### Exercise: a search through crystals that contain arsenic for a chosen band gap

The task is to find, among 10 crystals that contain arsenic, a crystal whose band gap is 0.671 eV within 0.060 eV. We use HSE03 in VASP and calculate one candidate after the other. The crystal structures had been relaxed with r2SCAN before these calculations.

Each candidate comes with a known mean atomic mass, shown in this table.

\begin{tabular}{lrr}
\hline
candidate & structure & mean atomic mass (u) \\
\hline
Al5As4P & R3m & 46.56 \\
GaIn2SbAs2 & Imm2 & 95.16 \\
In6As4PN & Pm & 86.13 \\
GaAs & zinc blende & 72.32 \\
B2AsN & P-4m2 & 27.64 \\
Al3In2As4P & Imm2 & 64.12 \\
Al3Ga5As8 & Cm & 64.31 \\
Al7As6P & R3m & 47.81 \\
CdAs2 & I4\_122 & 87.42 \\
Al4SbAs3 & Pmm2 & 56.81 \\
\hline
\end{tabular}

To choose the next candidate, we use a trend seen in earlier results for crystals that contain arsenic: those with a higher mean atomic mass mostly have a smaller band gap.

Our first run is for Al3Ga5As8, which gives 1.679 eV. We need a lower result, which points to a higher mean atomic mass. GaIn2SbAs2, with 95.16 u, gives 0.341 eV. Drawing a straight line through the last two points, we expect the target at a mean atomic mass of about 87.55 u. We pick CdAs2, whose mean atomic mass of 87.42 u is nearest, and get 0.776 eV. This is where the search stops without a match. Going by the results so far and the rule we used to pick candidates, the crystal we want should have a mean atomic mass between 87.42 u and 95.16 u. None of the untried candidates falls in that window. The closest we got was CdAs2, with 0.776 eV.